Which of 8 crystals that contain chlorine reaches a band gap of 3.9 eV, within 0.2 eV, is settled by calculation. With BLYP+D3 in SIESTA, the candidates are treated one at a time.

Previous calculations provide the formation energy for all candidates. They are shown in the table that follows.

```
candidate           formation energy (eV/atom)
ZnCdCl4 (C2/m)                           -1.47
Ba4ClF7 (Pm)                             -4.05
Cs2Au2I3Cl3 (Fmm2)                       -1.25
CdHgCl4 (C2/m)                           -1.27
MgCdCl4 (C2/m)                           -1.93
K2Au2I3Cl3 (Fmm2)                        -1.06
Rb2Au2I3Cl3 (Fmm2)                       -1.15
Ca4ClF7 (Pm)                             -4.05
```

Within crystals that contain chlorine, earlier results show a higher formation energy mostly paired with a smaller band gap, and this is what guides the choice here. First we calculate Cs2Au2I3Cl3, which gives 0.4 eV. The result lies below the target. We therefore turn to a crystal with a lower formation energy, namely Ba4ClF7 (-4.05 eV/atom), and obtain 5.9 eV. Since the value is too high, the next candidate is MgCdCl4, with a higher formation energy of -1.93 eV/atom. Its result is 3.9 eV. With this, the crystal that matches the target of 3.9 eV has been found.